To find the number of layers at which LiHO (P4/nmm) has a minimum direct gap of 4.665 eV (within 0.005 eV), I ran a series of r2SCAN+D3(BJ) calculations with the unnamed plane-wave code. Keep in mind that the available settings are limited to 1, 2, 3 and 4 layers.

At 4 layers, the first result is 4.624 eV. The first run used the setting at the very end of the range, and its result was too low, so the search continued with the settings on the only side left, beginning with 3 layers. It gave 4.639 eV.

Since the value moved the right way but fell short, 1 layer comes next and gives 4.727 eV. Since the target falls between the values at 1 layer and 3 layers, 2 layers was chosen as the next point, which yields 4.666 eV. That falls within the tolerance, so no further runs are needed.